## Searching crystals of space group Cm that contain selenium for a target band gap

This search asks which of 12 crystals of space group Cm that contain selenium has a band gap of 1.068 eV to within 0.070 eV. Candidates are calculated one by one with r2SCAN+D3(BJ), using GPAW 26.7.0.

From earlier calculations, the candidates have the following mean nearest-neighbour distances.

```
candidate    mean nearest-neighbour distance (Å)
WMoSe4                                    2.5240
Ga4TeSe3                                  2.4671
Ga2TeSe                                   2.4830
Hf2TeSeS2                                 2.6148
Y2Bi2Te3Se3                               2.9235
Ga4Se3S                                   2.4104
GaIn5Se6                                  2.5909
ZrSnSe2S2                                 2.5980
Ga4SeS3                                   2.3554
Zr2TiSe5S                                 2.5753
Al2SeS                                    2.3586
ReMoSe4                                   2.4996
```

For crystals of space group Cm that contain selenium, earlier results suggest that as the mean nearest-neighbour distance rises, the band gap tends to fall. That helps in choosing which candidate to try. The first candidate is Ga4Se3S, and its band gap comes out as 1.566 eV. The result is above the target. Next is WMoSe4, with a larger mean nearest-neighbour distance of 2.5240 Å, which gives 1.036 eV. This is the crystal we were after, which ends the search after two runs.